YS (rock salt): search over share of S replaced by Se for a target transverse speed of sound

Calculations with PBEsol in VASP 6.6.1 were used to find the share of S replaced by Se that brought the transverse speed of sound of YS (rock salt) to 2.86 km/s, within 0.03 km/s. Only the settings 0, 25, 50 and 75 % were available for runs.

The series began at 50 %, with a result of 2.70 km/s. Since the value was too low and one run gave no direction, the next run was placed at 0 %. Result: 3.09 km/s. The last two results, joined by a straight line, put the target near 29 %. The next run was at 25 %, the closest available, and gave 2.88 km/s. The search ended here, since the result was inside the tolerance. Total: three runs.